## Which biaxial strain in the (0001) plane gives ScInN2 (P3m1) the desired minimum direct gap

We ask at which biaxial strain in the (0001) plane the minimum direct gap of ScInN2 (P3m1) reaches 3.00 eV, within 0.01 eV. B3LYP calculations in VASP 6.6.1 answer this. The structures come from an earlier relaxation with PBEsol. Calculations are available only at -1.5, -0.75, 0, +0.75 and +1.5 %.

The first run, at 0 %, gives 2.95 eV. The result is too low. To find the direction, we run at +1.5 % and obtain 2.90 eV. The last two runs suggest, by a straight line, about -1.50 %. The closest setting we can use is -1.5 %. It yields 3.00 eV. The tolerance is met, and the search ends here.